**Looking through crystals that contain titanium for a crystal with a given elastic constant C11**

This search asks which of 11 crystals that contain titanium reaches an elastic constant C11 of 265 GPa, within 20 GPa. The elastic constant C11 is computed for a single candidate at each step, with PET-MAD-S 1.6 in UPET 0.3.1. Earlier calculations give the formation energy of each candidate, listed below.

| candidate | structure | formation energy (eV/atom) |
|---|---|---|
| TiAgPdSi | F-43m | −0.236 |
| Ti4BN3 | Pm-3m | −1.671 |
| HfTi5N6 | P-6m2 | −1.889 |
| ZrTi2Ta2N5 | R3m | −1.581 |
| MgTi11Si8 | P4/m | −0.765 |
| Ti4GeC3 | P-43m | −0.082 |
| TiNbCN | P3m1 | −0.914 |
| TiCu4Pt | F-43m | −0.310 |
| HfTiN2 | P-3m1 | −1.928 |
| Cs2TiAg2Te4 | P4_2/mcm | −0.901 |
| Ti6CN5 | P-3m1 | −1.851 |

Earlier results give us a hint for crystals that contain titanium. Those whose formation energy is higher mostly have an elastic constant C11 that is lower, so we pick candidates with that in mind.

For HfTi5N6, the first candidate, we obtain 537 GPa. That is too high, so the next candidate should have a higher formation energy: MgTi11Si8, with −0.765 eV/atom. It gives 270 GPa. That matches the target of 265 GPa, so this is the crystal we were looking for, found after two runs.